The target is a maximum zone-centre phonon frequency without LO shift of 139.98 cm⁻¹ ± 7.00 cm⁻¹. Among 11 crystals with the half-Heusler structure, candidates are calculated one by one using PBEsol (VASP 6.6.1).

For each candidate, the mean nearest-neighbour distance is available from earlier calculations and is given in the table below.

| candidate | mean nearest-neighbour distance (Å) |
|---|---|
| MgAgSn | 2.7893 |
| ZnAgN | 2.3370 |
| ScNiP | 2.4322 |
| YNiBi | 2.7669 |
| PtWSi | 2.5461 |
| NbRuP | 2.5044 |
| LaPtBi | 2.9717 |
| NbRuAs | 2.5553 |
| NiIrSi | 2.3772 |
| CoWSi | 2.3830 |
| NbRuSb | 2.6508 |

Among crystals with the half-Heusler structure, previous calculations indicate that those with a larger mean nearest-neighbour distance mostly have a lower maximum zone-centre phonon frequency without LO shift, which is used to select the next candidate.

Initial candidate: YNiBi, with 185.23 cm⁻¹. This is above the target, so the next candidate has a larger mean nearest-neighbour distance: LaPtBi, with a mean nearest-neighbour distance of 2.9717 Å. It gives 134.65 cm⁻¹. This is the crystal that was sought, and the search ends.